## Search among crystals that contain platinum for a target density of states near the Fermi level

The density of states near the Fermi level was to come to 0.384 states/eV per atom, within 0.040 states/eV per atom, for one of 10 crystals that contain platinum. The candidates were calculated singly with revPBE in Quantum ESPRESSO. The structures used here came from an earlier relaxation with PBEsol.

For all candidates the mean atomic mass was known in advance:

```
candidate   structure  mean atomic mass (u)
CoCu2Pt          Pmmm                  95.3
Co3Pt2Re3       P-6m2                 140.7
Mn2Ni5Pt         Pmmm                  74.8
V3Pt2Re3        P-6m2                 137.7
FeNiPt2         P-6m2                 126.2
SrPt2As2       P4/nmm                 125.5
PtSi             Pnma                 111.6
CoNiPt2Si4         Pm                  77.5
Ni2PdPtGe4         Pm                  88.7
PdPt3            Cmmm                 172.9
```

For crystals that contain platinum, a higher mean atomic mass had mostly gone with a higher density of states near the Fermi level in earlier results, and this was used to decide which candidate to try. FeNiPt2 came first and gave a density of states near the Fermi level of 1.052 states/eV per atom. The value was above the target. A lower mean atomic mass was needed, and Ni2PdPtGe4, at 88.7 u, gave 0.362 states/eV per atom. This one fell within the tolerance and was taken as the result of the search for 0.384 states/eV per atom.